**How the biaxial strain in the (001) plane sets the band gap of MgF2 (rutile)**

We set out to find which biaxial strain in the (001) plane gives MgF2 (rutile) a band gap of 6.908 eV, within 0.010 eV, by calculating with PBE in Quantum ESPRESSO. Only certain settings are open to the calculations here, namely -1.6, -0.8, 0, +0.8 and +1.6 %.

We begin at 0 %, which yields 6.816 eV. So far the value is too low, and with a single run there is no telling which direction helps. At +1.6 %, the second run gives 6.702 eV. Drawing a straight line through the two most recent results puts the target near −1.29 %. We run at −1.6 %, the closest setting on offer, and get 6.928 eV. With the target caught between the runs at −1.6 % and 0 %, the natural next step is −0.8 %, between the two, which yields 6.873 eV. The target of 6.908 eV falls in the gap between two neighbouring settings, −1.6 % and −0.8 %, and neither result is within the tolerance. The search therefore stops with −1.6 % as the closest, at 6.928 eV. Drawing a straight line between the two results suggests the target would be met at about −1.31 %.